Search for the biaxial strain in its plane that gives Sc2TeSe2 (single layer) the wanted electron affinity

For Sc2TeSe2 (single layer), the biaxial strain in its plane was sought at which the calculated electron affinity equals 4.72 eV within 0.01 eV. All runs used PBEsol in PySCF. At 0, +1.2, +2.4 and +3.6 %, and at no other setting, runs could be performed.

The first run, at 0 %, gives 4.78 eV. Here the opening run sat at a limit of the range and came out too high. The search therefore turns to the remaining side, where +2.4 % gives 4.72 eV. This lies within the tolerance, so the search ends here.